The question is which of 9 crystals of space group Pm has a band gap of 1.0 eV, within 0.1 eV. I calculated the band gap for one candidate at a time, with HSE06 in VASP 6.6.1. The geometries come from an earlier relaxation with LDA. That is not the method behind the values here. Below is the mean atomic mass of each candidate, known before the search.

| candidate | mean atomic mass (u) |
|---|---|
| Hf3Ge3N8 | 62 |
| Cd5Hg3Te8 | 137 |
| Mg3Zn5S8 | 41 |
| ZrTi3O8 | 30 |
| Mg3ZnCd4S8 | 53 |
| YSc6GaN8 | 34 |
| Si5GeN8 | 23 |
| SiGePb2O8 | 54 |
| TaSbO5 | 55 |

For crystals of space group Pm, earlier results link the two properties in opposite directions. Those with a higher mean atomic mass mostly have a smaller band gap. I picked candidates on that basis.

I started with Hf3Ge3N8, which gives 2.7 eV.

That is too high. So the next candidate has a higher mean atomic mass: Cd5Hg3Te8, at 137 u. It gives 0.9 eV.

This is the one. The search among the crystals stops here.